## Tuning the volume per atom of Hg3SeS2 (C2) by biaxial strain in the (001) plane

The task is to find the biaxial strain in the (001) plane that brings the volume per atom of Hg3SeS2 (C2) to 24.3 Å³ within 0.1 Å³. To this end, calculations were performed with PBE+D3(BJ) in Quantum ESPRESSO. The runs are restricted to -1, 0, +1 and +2 %, and no other settings are available.

The initial run was made at +1 % and produced 24.9 Å³. It is established that stretching a crystal usually gives it more volume. Given that the value so far is too high, the next setting to examine is 0 %, and its result is 24.6 Å³. On a straight-line estimate through the last two results, the target lies at about −1.0 %. The next run was therefore made at −1 %, the nearest possible setting, and gave 24.3 Å³. This lies within the tolerance of the target, and the search is concluded after three runs.